## Tuning the mean nearest-neighbour distance of AlGa2As2P (Imm2) by biaxial strain in the (010) plane

Target: a mean nearest-neighbour distance of 2.4008 Å within 0.0020 Å for AlGa2As2P (Imm2). Variable: biaxial strain in the (010) plane. Calculations: LDA, GPAW. Given: calculations can be carried out at -3, -2, -1 and 0 % and at no intermediate or further setting.

First run, at -1 %: 2.3880 Å. It is known that stretching a crystal usually moves its atoms apart. With the value too low, the search moves to 0 %, which gives 2.4004 Å. This is within the tolerance, and the search ends.